### Search for the biaxial strain in the (0001) plane at which Nb3Br8 (R-3m) reaches a target density

It is to be determined at which biaxial strain in the (0001) plane the density of Nb3Br8 (R-3m) reaches 5.582 g/cm³, within 0.010 g/cm³. This is answered by calculations with LDA in SIESTA. Runs are restricted to the settings -1, 0, +1 and +2 %.

The search is started at 0 %, where 5.743 g/cm³ is found. So far the result is too high. It is known that stretching a crystal usually lowers its density. The search is therefore moved to +2 %, and 5.579 g/cm³ is obtained. The target is thereby met within the tolerance, so no further runs are made.